**Which biaxial strain in the (001) plane gives YScAl2N4 (Pmm2) the minimum direct gap we want?**

At which biaxial strain in the (001) plane does the minimum direct gap of YScAl2N4 (Pmm2) reach 0.63 eV, to within 0.02 eV? Calculations with PBE in VASP 6.6.1 can answer that. The calculations can only be run at a fixed set of settings: -3, -2, -1 and 0 %.

The search opens at 0 %, with a result of 0.96 eV. With the first run at a limit of the range and its value too high, the remaining candidates all lie on one side. Trying -2 % next gives 0.74 eV. Drawing a straight line through the last two results points to roughly -3.0 %. The closest setting on offer, -3 %, yields 0.62 eV. That is within the tolerance, so the search ends after three runs.